# Searching among crystals of space group R3m for a given bulk modulus

With PBEsol in VASP, the bulk modulus of 11 crystals of space group R3m is calculated in turn to find one within 4.00 GPa of 137.42 GPa.

Earlier calculations supply the following values of volume per atom:

| candidate | volume per atom (Å³) |
|---|---|
| InBAsN | 14.811 |
| Al2In3P5 | 23.343 |
| InBSbP | 21.542 |
| NaPTeSe | 23.661 |
| Al4PN3 | 12.369 |
| In2CS | 20.599 |
| ZnBe3SeS3 | 16.121 |
| Cd4HgTe5 | 34.302 |
| NaAgCl2 | 27.124 |
| Zn3HgSeS3 | 21.441 |
| ScCdPS | 25.004 |

Earlier results for crystals of space group R3m show that those with a larger volume per atom mostly have lower values of bulk modulus. This guides the choice.

For NaAgCl2, the first candidate, the bulk modulus is 26.12 GPa.

Too low. Moving to a smaller volume per atom, the next candidate is Al4PN3 (12.369 Å³), which yields 147.97 GPa.

Through the last two results, a straight line meets the target near a volume per atom of 13.647 Å³. InBAsN, with 14.811 Å³, is closest of those left and gives 121.05 GPa.

After three runs, the search ends without a match. The volume per atom sought lies between 12.369 Å³ and 14.811 Å³, and none of the remaining candidates has a value there. The nearest was Al4PN3's, at 147.97 GPa.